In this part I wanted to find out which of 11 crystals of space group I-4 has a mean nearest-neighbour distance of 2.53 Å, within 0.04 Å. I calculated the mean nearest-neighbour distance for one candidate at a time with PW91 in SIESTA.

Since the mean atomic mass was already available for all candidates, I collected it in this table.

| candidate | mean atomic mass (u) |
|---|---|
| BPO4 | 18 |
| AlIn2SbN4 | 54 |
| CaGa2Se4 | 71 |
| Cu2ZnSnS4 | 55 |
| GaPO4 | 27 |
| SrCaScVO6 | 32 |
| Ga2CdSe4 | 81 |
| AlIn2BN4 | 40 |
| ZnGa2Se4 | 74 |
| AlIn4Sb5 | 110 |
| Cu2ZnSnSe4 | 78 |

Earlier results for crystals of space group I-4 show that those with a higher mean atomic mass mostly have a larger mean nearest-neighbour distance. I used this to guide my choice.

The search started with ZnGa2Se4, whose mean nearest-neighbour distance turned out to be 2.47 Å. Since the result was below the target, I moved to a higher mean atomic mass and tried Ga2CdSe4 (81 u), which gave 2.50 Å. This crystal matches the target of 2.53 Å within the tolerance, which ended my search.